We want to find, among 11 crystals of space group C2, one with a maximum zone-centre phonon frequency without LO shift of 336 cm⁻¹, give or take 40 cm⁻¹. Candidates are calculated one after another with MACE-MPA-0 in MACE.

Earlier calculations provide the mean nearest-neighbour distance for every candidate, shown here.

```
candidate   mean nearest-neighbour distance (Å)
HfTiSi3Ge                                 2.622
SnC3O8                                    1.421
AuBiP2O7                                  1.669
K6TaNbSe16                                2.634
YAlSi2O7                                  1.713
Si9Pb                                     2.523
In3AgAu                                   2.881
ZrTiSi2Ge2                                2.656
GaInTeSe                                  2.709
Cu4SiCO6                                  1.612
Na3LiAl4O8                                1.886
```

In earlier work on crystals of space group C2, the maximum zone-centre phonon frequency without LO shift has generally been lower where the mean nearest-neighbour distance is larger, so we pick candidates with that in mind.

Starting with GaInTeSe, the result is 221 cm⁻¹.

Since the value is too low, a crystal with a smaller mean nearest-neighbour distance comes next. That is HfTiSi3Ge, at 2.622 Å, and it yields 320 cm⁻¹.

This is within tolerance. The answer is HfTiSi3Ge, with a value of 320 cm⁻¹, found after two runs.